Among 11 crystals of space group P-6m2 that contain iodine, we seek one whose minimum direct gap equals 0.452 eV within 0.100 eV, evaluating the candidates one after another with PBE in VASP. Values of the formation energy from earlier calculations are available for all candidates and appear in the table that follows.

```
candidate  formation energy (eV/atom)
CsRbMg2I6                      −1.369
In3I2Br                        −0.611
In3ICl2                        −0.720
Cs3IBr2                        −1.774
Tl3ICl2                        −0.924
Cs3ICl2                        −1.844
Ag3I2Br                        −0.272
Mn2BiI                          0.199
Tl3I2Br                        −0.813
Sr2TlAsI2                      −1.166
K3ICl2                         −1.797
```

Among crystals of space group P-6m2 that contain iodine, a higher formation energy has mostly gone with a smaller minimum direct gap in earlier results, which helped direct the search.

The first calculation, for Tl3ICl2, yields 2.111 eV. The value exceeds the target, so the next candidate has a higher formation energy. This is Ag3I2Br, with −0.272 eV/atom, and it gives 0.840 eV. The result is above the target, so Mn2BiI, with a higher formation energy of 0.199 eV/atom, is calculated next and gives 0.471 eV. This crystal therefore meets the target of 0.452 eV, which completes the search after three runs.